## Tuning the mean nearest-neighbour distance of WMoO4 (single layer) by share of O replaced by S

Goal: a mean nearest-neighbour distance of 2.1885 Å for WMoO4 (single layer), within 0.0200 Å, set by share of O replaced by S. All runs are PBEsol calculations in GPAW 26.7.0. Calculations can be set up at 0, 25, 50, 75 and 100 % and at no other settings.

Run 1 is at 75 %: 2.2235 Å. The result exceeds the target. A second run at 100 %, to find the direction, gives 2.3943 Å. The step moved away from the target, so 50 % is tried instead: 2.1369 Å. Look at 50 % and 75 %. No other setting lies between them. The target of 2.1885 Å falls between their results. But both results miss the tolerance. So the search ends with 75 % as the closest, at 2.2235 Å. Drawing a straight line between the two results gives about 65 %.

All runs are collected in the following table in the order of execution.

| share replaced (%) | mean nearest-neighbour distance (Å) |
|---|---|
| 75 | 2.2235 |
| 100 | 2.3943 |
| 50 | 2.1369 |